We seek the pressure that brings the minimum direct gap of BN (P-6m2) to 4.41 eV. The tolerance is 0.01 eV. Calculations use rVV10 in the unnamed plane-wave code. Calculations are available only at 0, 2, 4 and 8 GPa.

We start at 0 GPa. This gives 4.43 eV. The search began at an end of the available settings. That result exceeds the target. The next candidate is 2 GPa, on the only side left. It yields 4.37 eV. No setting meets the tolerance. The target of 4.41 eV lies between the results for 0 GPa and 2 GPa, two neighbouring settings. The closer one is 0 GPa, with 4.43 eV. A straight line between the two results reaches the target near 0.7 GPa.